A target lattice parameter a of 4.1595 Å, with a tolerance of 0.2000 Å, is set for C (diamond). The required share of C replaced by Ge is located by calculations with r2SCAN in VASP 6.6.1. Runs are restricted to 0, 50, 87.5 and 100 %.

The first run, at 50 %, gives 4.5705 Å.

A second run at 0 % is needed, because the first value is too high and one run gives no direction. It yields 3.5632 Å. 4.1595 Å is bracketed by the results for 0 % and 50 %, two neighbouring settings, but neither result is within the tolerance, so no setting is found. The nearest result, 4.5705 Å, was obtained for 50 %. Interpolation along a straight line between the two gives about 30 %.